Among 9 crystals of space group P-3m1 that contain oxygen, the aim was to find one whose density is 4.59 g/cm³, give or take 0.10 g/cm³. Each candidate was calculated in turn with optB88-vdW, using SIESTA 5.4.2.

The table below lists each candidate together with its mean atomic mass, known beforehand.

| candidate | mean atomic mass (u) |
|---|---|
| Mg2H2O3 | 14.1 |
| LaYAl2O6 | 37.8 |
| LaScAl2O6 | 33.4 |
| Mg2ZnO3 | 27.0 |
| Y2CN2O2 | 35.7 |
| KAlMo2O8 | 32.2 |
| La2O3 | 65.2 |
| LaYO3 | 55.2 |
| SnSiO4 | 35.1 |

Among crystals of space group P-3m1 that contain oxygen, a higher mean atomic mass usually goes with a higher density, at least in earlier results. That steered which candidates I picked.

I started with LaYO3, which came out at 6.05 g/cm³. With the result too high, I turned to LaYAl2O6, which has a lower mean atomic mass (37.8 u), and obtained 4.84 g/cm³. A straight line through the last two results puts the target at a mean atomic mass of about 34.2 u. Of those left, LaScAl2O6 comes nearest with 33.4 u, and it gave 4.54 g/cm³. So this is the crystal in question, and the search ended after three runs.